## A search for volume per atom among crystals that contain selenium

Which of 11 crystals that contain selenium has a volume per atom of 18.546 Å³, within 0.400 Å³? The volume per atom is calculated with WC in SIESTA 5.4.2, one candidate at a time. Already known for all candidates is the mean atomic mass, listed below.

```json
[
  {"candidate": "Ge3TeSeS (Cm)", "mean atomic mass (u)": 76},
  {"candidate": "Co3Ge2SeS (R3m)", "mean atomic mass (u)": 62},
  {"candidate": "Cd3Te2Se (I4/mmm)", "mean atomic mass (u)": 112},
  {"candidate": "Mg2ScSe3F (P-6m2)", "mean atomic mass (u)": 50},
  {"candidate": "MgZnSeS (P3m1)", "mean atomic mass (u)": 50},
  {"candidate": "Zn4HgSe2S3 (Cm)", "mean atomic mass (u)": 72},
  {"candidate": "Zn2TeSe (R3m)", "mean atomic mass (u)": 84},
  {"candidate": "GaCuSeO (R3m)", "mean atomic mass (u)": 57},
  {"candidate": "MgZn2Se2S (P3m1)", "mean atomic mass (u)": 58},
  {"candidate": "MgSn3Se4 (Pm-3m)", "mean atomic mass (u)": 87},
  {"candidate": "Cd2SeS (P3m1)", "mean atomic mass (u)": 84}
]
```

The choice is guided by a trend seen earlier for crystals that contain selenium: those with a higher mean atomic mass tend to have a larger volume per atom.

First up is Zn4HgSe2S3, which gives 21.970 Å³. Too high, so the next pick has a lower mean atomic mass. That is MgZn2Se2S, at 58 u, and it comes out at 18.163 Å³. This crystal meets the target, so the search is done.